Finding a crystal with a chosen elastic constant C44 among crystals of space group R-3m

Using SevenNet-l3i5 in SevenNet, we calculate the elastic constant C44 of 10 crystals of space group R-3m one after the other until one of them comes within 3 GPa of 78 GPa. We start from results that are already available. Earlier calculations give the following values of volume per atom for the candidates.

```
candidate	volume per atom (Å³)
Pd3Bi2Te2	22.93
CoIrSi2Ge2	15.09
LuTeF	23.54
Ta2Al3Co	14.70
Zr2Hf2TiS10	18.78
La2HC	20.03
TaCrC2	9.89
ScAgF4	13.85
FeCoNi2	10.91
Pd3Bi2O2	18.99
```

In crystals of space group R-3m, as earlier results show, the elastic constant C44 mostly decreases as the volume per atom becomes larger. This served as our guide in the search. The first candidate is CoIrSi2Ge2, and its elastic constant C44 comes out as 26 GPa. Since the value is too low, the next choice is TaCrC2, with a smaller volume per atom of 9.89 Å³. Its result is 158 GPa. A straight-line estimate through the latest two results gives a volume per atom of about 13.04 Å³. Of the candidates not yet calculated, ScAgF4 lies nearest, at 13.85 Å³, and yields 9 GPa. The next candidate is chosen with a straight line through the last two results, which meets the target at a volume per atom of about 12.02 Å³. This is closest to FeCoNi2 (10.91 Å³), which gives 80 GPa. This crystal therefore meets the requirement, which completes the search after four runs.